### Target volume per atom of CdS (zinc blende): scan over biaxial strain in the (111) plane

The question was at which biaxial strain in the (111) plane the volume per atom of CdS (zinc blende) would come to 27.1 Å³, with a tolerance of 0.1 Å³. Calculations with TPSS in VASP were used to answer it. Calculations were possible only at -3, -1.5, 0, +1.5 and +3 %, so the search was restricted to these settings.

A first run was made at 0 %. It gave 26.2 Å³.

The next setting followed from physics: stretching a crystal usually gives it more volume. As the value was too low, we ran +1.5 %, which gave 26.6 Å³.

A linear estimate from the last two runs put the target at about +3.4 %, so we ran at +3 %, the closest setting available. It gave 27.1 Å³.

This was close enough to the target, and we stopped the search at that point.